The aim is to find, among 11 nitrogen interstitials, a crystal whose defect formation energy is -0.918 eV within 0.200 eV. Each candidate is calculated in turn with PET-MAD-S 1.6 in UPET.

Earlier calculations provide the maximum shift of a host atom for every candidate. The following table collects these values.

| candidate | crystal structure | defect | max. shift of a host atom (Å) |
|---|---|---|---|
| TiRu | CsCl type | N interstitial, cell of 33 atoms | 0.387 |
| ZrB2 | P6/mmm | N interstitial, cell of 25 atoms | 0.431 |
| LiIn | CsCl type | N interstitial, cell of 33 atoms | 0.409 |
| Ti3TaSi4 | Pmmm | N interstitial, cell of 33 atoms | 0.363 |
| Ta8W | I4/mmm | N interstitial, cell of 28 atoms | 0.374 |
| AlNiCu | I4mm | N interstitial, cell of 28 atoms | 0.448 |
| TiN | rock salt | N interstitial, cell of 55 atoms | 0.659 |
| Hf2AlN | P6_3/mmc | N interstitial, cell of 33 atoms | 0.137 |
| AlCu | R-3m | N interstitial, cell of 33 atoms | 0.192 |
| ZrNbN2 | P-6m2 | N interstitial, cell of 37 atoms | 0.648 |
| LiMg2Ga | Heusler | N interstitial, cell of 33 atoms | 0.303 |

Earlier results for nitrogen interstitials show that those with a larger maximum shift of a host atom mostly have a higher defect formation energy. This guides the choice among the candidates. Starting with the N interstitial in LiIn, the result is 0.578 eV. Too high a result calls for a smaller maximum shift of a host atom. The candidate the N interstitial in LiMg2Ga, at 0.303 Å, gives -0.984 eV. This value is within the tolerance. The search ends with this crystal, after two runs.